Among 13 crystals that contain silicon, a crystal with a density of 10.25 g/cm³, within 0.30 g/cm³, was sought by calculating the density of one candidate after another with rev-vdW-DF2 in CP2K. The following table lists the candidates with their previously known mean atomic masses.

```
candidate          mean atomic mass (u)
HfSi (Pnma)                      103.29
TiTaSi4 (F222)                    56.86
YFe2Si2 (I4/mmm)                  51.35
SrSiS2F2 (Pmn2_1)                 36.30
ZrCo2Si2 (I4/mmm)                 53.05
W2Mo2Si7Ge (P4mm)                 69.07
Si6GeC5 (P3m1)                    25.10
CoNiPt2Si2 (R3m)                  93.99
PdPt3Si3Ge (Pm)                  106.07
W3Si4Ge2 (C2/m)                   89.90
SiO2 (P3_121)                     20.03
TiNbVSi6 (P2)                     40.03
Si7GeC6 (R3m)                     24.38
```

Among crystals that contain silicon, a higher mean atomic mass has in earlier results mostly gone with a higher density, which served as a guide in choosing the next candidate.

The initial candidate, CoNiPt2Si2, has a calculated density of 11.27 g/cm³. Too high a value calls for a lower mean atomic mass, so W3Si4Ge2, with 89.90 u, follows and gives 10.40 g/cm³. Its result meets the target of 10.25 g/cm³ within the tolerance, which identifies it as the crystal sought.